The lattice parameter a of Al6Cu2Ir (P2/m) is to be brought to 4.928 Å, within 0.009 Å, by varying the pressure. Each run is an r2SCAN calculation in VASP. The accessible settings are limited to 0, 4, 8, 12 and 16 GPa.

First run: 0 GPa, giving 5.067 Å. So far the value is too high, and pressure usually shortens the lattice parameters. Hence the next run uses 4 GPa. Result: 5.016 Å. The last two runs give a linear estimate of about 10.9 GPa. At 12 GPa, the nearest available setting, the result is 4.930 Å. This lies within the tolerance of the target, so no further run is needed. Total: three runs.